Calculations with PBEsol in Quantum ESPRESSO 7.5 are used to find the pressure at which the transverse speed of sound of SrO (rock salt) matches 3.553 km/s, with a tolerance of 0.007 km/s. Runs were possible at 0, 3, 6, 9 and 12 GPa only, and the discussion below is confined to these settings.

At 0 GPa, the initial calculation yields a value of 3.415 km/s.

The value obtained at the extreme setting used first is too low. This leaves only the settings on one side to be examined, beginning with 6 GPa, for which the calculation gives 3.508 km/s.

Linear estimation from the two latest runs suggests a setting of about 8.9 GPa. The nearest available choice, 9 GPa, is calculated next and yields 3.534 km/s.

The straight line defined by the last two results crosses the target at roughly 11.2 GPa. The run at 12 GPa, the nearest setting, gives 3.552 km/s.

The result agrees with the target of 3.553 km/s to within the tolerance, so no further runs are required.